## Dependence of the volume per atom of RbSrLaTeO6 (F-43m) on the pressure

The aim is to find the pressure at which the volume per atom of RbSrLaTeO6 (F-43m) reaches 16.020 Å³, within 0.040 Å³. Calculations with PET-OMat-S in UPET are used to answer this. Calculations are available only at the settings 0, 1.5, 3, 4.5 and 6 GPa.

The initial run is made at 3 GPa and gives 15.634 Å³. The value so far is too low. Since pressure lowers the volume per atom, the next run used 0 GPa, which gave 16.027 Å³. The result falls within the tolerance, which ends the search after two runs. Interpolation between the runs suggests that 16.020 Å³ is reached precisely at about 0.05 GPa.